The volume per atom of HfTi2NbO8 (Pmmm) as a function of the biaxial strain in the (001) plane

The question is at which biaxial strain in the (001) plane the volume per atom of HfTi2NbO8 (Pmmm) reaches 11.67 Å³, to within 0.03 Å³. Calculations with GPAW at the r2SCAN level are used to answer it. Calculations are, however, available only at -1, 0, +1 and +2 %, so the answer must be drawn from these settings alone.

A first calculation at 0 % produces 11.33 Å³. +1 % is the setting taken next. The reasoning is straightforward: the value is at present too low, and stretching a crystal usually gives it more volume. At +1 % the calculation gives 11.50 Å³. A linear estimate from the last two points places the target near +2.0 %, so the next run is at +2 %, the closest setting available. It gives 11.68 Å³. This agrees with the target of 11.67 Å³ to within the tolerance, and the search ends after three runs.